Progress on a search of crystals that contain zirconium by band gap

This search covers 14 crystals that contain zirconium. The aim is a band gap of 0.870 eV, with a tolerance of 0.050 eV, and the band gap is computed with r2SCAN in VASP 6.6.1 for one candidate at a time. Before these calculations, the structures had already been relaxed with r2SCAN+D3(BJ). The following table lists the mean atomic mass of each candidate, known before the search.

| candidate | structure | mean atomic mass (u) |
|---|---|---|
| ZrSn3Se3S5 | P1 | 70 |
| Zr2HfS6 | P-3m1 | 61 |
| ZrHfTeSeS2 | Pm | 90 |
| ZrHf2Se2S4 | C2/m | 82 |
| ZrMo2O8 | C2/m | 37 |
| ZrHf2TaSe8 | P2/m | 105 |
| ZrHfTeSeS2 | Cm | 90 |
| ZrS2 | CdI2 type | 52 |
| Zr2Hf3Te5S5 | P3m1 | 101 |
| ZrHfTe2Se2 | P2/m | 114 |
| ZrSn3S8 | P-3m1 | 59 |
| Zr2HfTiSe8 | P2/m | 87 |
| ZrWSe2S2 | Pm | 83 |
| ZrHf2TiSe6S2 | Cm | 86 |

Earlier results for crystals that contain zirconium show that those with a higher mean atomic mass mostly have a smaller band gap. We use this to guide the choice of candidates.

The search begins with ZrMo2O8, with a band gap of 3.322 eV. The target lies lower, so we went to a crystal with a higher mean atomic mass: ZrHfTeSeS2 (Cm), at 90 u, which gives 0.000 eV. The target lies higher, so we went to a crystal with a lower mean atomic mass: ZrSn3Se3S5, at 70 u, which gives 0.751 eV. Drawing a straight line through the last two results, we expect the target at a mean atomic mass of roughly 67 u. Zr2HfS6, with 61 u, is the nearest remaining candidate and gives 1.179 eV. The search has ended without a match. Taken together, the results so far and the rule that guided the search place the wanted crystal at mean atomic mass between 61 u and 70 u, but none of the untried candidates falls in that range. The nearest result came from ZrSn3Se3S5, at 0.751 eV.